### Density of NbRuPb2O6 (P4/mmm) as a function of biaxial strain in the (001) plane

For NbRuPb2O6 (P4/mmm), which biaxial strain in the (001) plane gives a density of 8.83 g/cm³? Within 0.02 g/cm³ is close enough. Calculations with MACE-MPA-0 in MACE 0.3.16 will tell. The available settings are -2, -1, 0, +1 and +2 %. No others can be run.

To begin, we take 0 %. This yields 8.65 g/cm³. The current value is too low. It is known that stretching a crystal usually lowers its density. This points towards -1 %, which gives 8.73 g/cm³. Fit a straight line to the last two points. It meets the target at about -2.2 %. So the next run is at -2 %, the nearest setting, and gives 8.82 g/cm³. At -2 % the result, 8.82 g/cm³, is on target. We stop here, after three runs.